Finding the pressure at which HfSe2 (CdI2 type) reaches a target minimum optical phonon frequency

The question here is at which pressure the minimum optical phonon frequency of HfSe2 (CdI2 type) reaches 95 cm⁻¹, within 1 cm⁻¹. Calculations with PET-OMat-S+D3(BJ) in UPET 0.3.1 are used to answer it. Only the settings 0, 1, 2 and 4 GPa were available for the runs.

First, 1 GPa is tried, giving 91 cm⁻¹.

The value is too low. Which way to move is not yet known from one run, so 2 GPa is tried next and gives 95 cm⁻¹.

Here the tolerance is met, and the search stops after two runs in total.